## Search among crystals that contain antimony for a given volume per atom

Using SG4 in VASP 6.6.1, candidates from 12 crystals that contain antimony are calculated in turn to find a volume per atom of 24.6 Å³, within 0.6 Å³. Each candidate is listed with its mean atomic mass, which is already known.

| candidate | structure | mean atomic mass (u) |
|---|---|---|
| GaHgSbTe | R3m | 129.92 |
| In3CuSb2Te2 | P-4m2 | 113.34 |
| In2SbAs | R3m | 106.58 |
| InAu2SnSb | P3m1 | 149.85 |
| AlGaSbAs | Pmm2 | 73.35 |
| CuAgSi4Sb6 | Cm | 84.53 |
| In3CuSb2Se2 | P-4m2 | 101.18 |
| In3AgSb2Se2 | P-4m2 | 106.72 |
| In2Ni3Sb | P6/mmm | 87.91 |
| In2SbAs | Pmn2_1 | 106.58 |
| B2SbAs | R3m | 54.58 |
| Al4GaSb2As3 | I-4m2 | 64.59 |

Earlier results for crystals that contain antimony show that those with a higher mean atomic mass mostly have a larger volume per atom. This guides the choice.

The first candidate is In3CuSb2Se2. Its volume per atom comes out as 29.0 Å³.

The value lies above the target. A lower mean atomic mass is called for, and CuAgSi4Sb6, at 84.53 u, gives 26.9 Å³.

A straight line through the last two results puts the target at a mean atomic mass of about 66.29 u. Of those left, Al4GaSb2As3 comes nearest (64.59 u) and gives 25.0 Å³.

Close enough to 24.6 Å³, so this crystal is the one looked for.